To find the strain along [1-100] under uniaxial stress that gives ScSbTeSe2 (R3m) an effective hole mass of 0.501 mₑ (within 0.005 mₑ), we ran a series of PBE+D3(BJ) calculations in VASP. Keep in mind that the calculations are available at 0, +0.75, +1.5 and +2.25 % and at no other settings.

The first run, at 0 %, gives 0.563 mₑ. Starting from an extreme setting, the first result was too high. Settings on that side are exhausted by definition, so we move inward to +1.5 %. The result there is 0.466 mₑ. From a linear estimate through the last two points, the target should be reached at roughly +0.96 %. Running at the nearest setting, +0.75 %, gives 0.503 mₑ. That result is close enough to the target, and the search ends.